The search concerns which of 11 crystals of three elements has a maximum zone-centre phonon frequency without LO shift of 990.5 cm⁻¹ to within 20.0 cm⁻¹. Candidates are evaluated one by one using PBEsol in VASP.

The following table gives the mean atomic mass of each candidate, which is known in advance.

| candidate | structure | mean atomic mass (u) |
|---|---|---|
| HfSnO4 | Pnc2 | 60.2 |
| TiAlAg | P6_3/mmc | 60.9 |
| ZrHf3N4 | Pm-3m | 85.3 |
| BaHCl | P6_3/mmc | 57.9 |
| Ag3SBr | R32 | 87.1 |
| ZnSiO3 | Amm2 | 28.3 |
| NbCoRu2 | P4/mmm | 88.5 |
| Mg2ZnO3 | I4/mmm | 27.0 |
| Zn5TeS4 | I-4m2 | 58.3 |
| Nb2PbO6 | P-31m | 54.3 |
| NaLiO | P4/nmm | 15.3 |

Among crystals of three elements, a lower maximum zone-centre phonon frequency without LO shift has mostly been found together with a higher mean atomic mass in earlier work. The selection is guided accordingly.

Calculation of the first candidate, ZrHf3N4, gives 537.8 cm⁻¹. The result lies below the target, and the next candidate is therefore Nb2PbO6, whose mean atomic mass is lower at 54.3 u. A value of 725.4 cm⁻¹ is obtained. As the result is too low, ZnSiO3 is calculated next, its mean atomic mass of 28.3 u being lower. It yields 979.8 cm⁻¹. The target of 990.5 cm⁻¹ is thus met by this crystal, and no further candidates were examined.